Which strain along [100] under uniaxial stress gives TaNbP4 (Cm) a density of 6.780 g/cm³, to within 0.006 g/cm³? Calculations with PET-MAD-S 1.6 in UPET are used to find out. Consider only 0, +1.2, +2.4 and +3.6 %, since runs at any other setting are not possible here.

The run at 0 % returns 6.857 g/cm³. The current result is too high. It is known that stretching a crystal usually lowers its density. The search therefore moves to +1.2 %, which gives 6.817 g/cm³. The line through the two most recent results meets the target at roughly +2.3 %. Rounded to an available setting, this is +2.4 %, giving 6.779 g/cm³. The result is within the tolerance of the target value, so no further run is needed. The search took three runs.